Protocol: finding a chosen substitution energy within a set of arsenic-doped crystals

The task is to find, among 12 arsenic-doped crystals, one with a substitution energy of 2.2 eV ± 0.1 eV. Candidates are calculated one after another with PET-MAD-S 1.6+D3(BJ) in UPET. The distance to the site's neighbours of each candidate is known from earlier calculations and is listed in the table below.

```
candidate   crystal structure                                                              defect  mean distance to neighbours (Å)
ZrHfSeS3                 P3m1                                          As-doped, cell of 24 atoms                             2.66
GaIn3Se2S2               P3m1                                          As-doped, cell of 32 atoms                             2.57
Ga2SbP                  P-4m2                                          As-doped, cell of 32 atoms                             2.48
Cd6Se5S                  P3m1                                          As-doped, cell of 36 atoms                             2.55
WMoSe2S2                 P3m1                                          As-doped, cell of 24 atoms                             2.54
Mo4Se7S                  P3m1                                          As-doped, cell of 36 atoms                             2.55
CdCu2SnSe4              I-42m                                          As-doped, cell of 32 atoms                             2.45
WMoS4                     R3m  As-doped, +1% biaxial strain in the (0001) plane, cell of 24 atoms                             2.55
WMo3S8                   Pmm2                                          As-doped, cell of 24 atoms                             2.55
W2Se3S                   P3m1                                          As-doped, cell of 24 atoms                             2.54
ZrHfSe2S2               P-3m1                                          As-doped, cell of 24 atoms                             2.62
MoSe2                     R3m                                          As-doped, cell of 36 atoms                             2.54
```

A guide for the search comes from earlier results for arsenic-doped crystals. Within this group, a larger distance to the site's neighbours mostly goes with a higher substitution energy.

1. Starting with As-doped Ga2SbP, the calculated substitution energy is 0.0 eV.
2. Since the value is too low, the next crystal should have a larger distance to the site's neighbours. The choice is As-doped ZrHfSe2S2, at 2.62 Å, and it yields 2.2 eV.

This crystal is the one that was looked for, so the search ends here.